# Tuning of ZnGaTlO4 (R3m) toward a target density by means of the strain along [11-20] under uniaxial stress

The strain along [11-20] under uniaxial stress at which the density of ZnGaTlO4 (R3m) reaches 7.77 g/cm³, within 0.01 g/cm³, is determined from calculations with PET-OMAD-S in UPET. Runs are possible at -2, -1, 0, +1 and +2 % only, and no other settings were considered.

The search is started at -2 %, which yields 7.86 g/cm³. The last value was found to be too high. This points to the side of -1 %, because stretching a crystal usually lowers its density, and a value of 7.84 g/cm³ was obtained with that setting. Assuming a linear dependence between the last two points, the target would be reached at about +2.5 %. At +2 %, the nearest setting available, 7.77 g/cm³ is obtained. Since the deviation from 7.77 g/cm³ is within the tolerance, this setting was accepted and the search was terminated after three runs.